## Debye temperature across crystals of space group I4/mmm: locating a wanted value

This search goes through 15 crystals of space group I4/mmm to find one whose Debye temperature is 309.45 K, within 20.00 K. Candidates are run one at a time with PET-OMAD-S in UPET.

For each candidate, the mean nearest-neighbour distance is already available from earlier calculations. The values are as follows.

```
candidate  mean nearest-neighbour distance (Å)
Ge3Te2S                                 2.7512
TiMo2                                   2.6780
ZrH2                                    2.0639
YSc2GaN4                                2.1709
YSc2AlN4                                2.1402
YSc2InN4                                2.2916
TiW2                                    2.6987
TaNb2C3                                 2.2098
W2Ge                                    2.7054
K2HgO2                                  2.2255
W3As4                                   2.6188
AgTeSe2                                 2.7932
Au3Pt5                                  2.7955
ZrTa2C3                                 2.2181
Ca4Bi2O                                 2.6845
```

For crystals of space group I4/mmm, earlier results suggest that the Debye temperature is mostly lower when the mean nearest-neighbour distance is larger. The choice of candidates follows this trend.

First up is YSc2InN4, with a result of 636.18 K. Since the value is too high, we pick Ge3Te2S, whose mean nearest-neighbour distance is larger at 2.7512 Å. The calculation gives 275.85 K. The linear estimate from the last two results is a mean nearest-neighbour distance of about 2.7083 Å. We take W2Ge, the nearest candidate left with 2.7054 Å, and obtain 307.41 K. Its result is within the tolerance, so the search stops here with this crystal as the answer.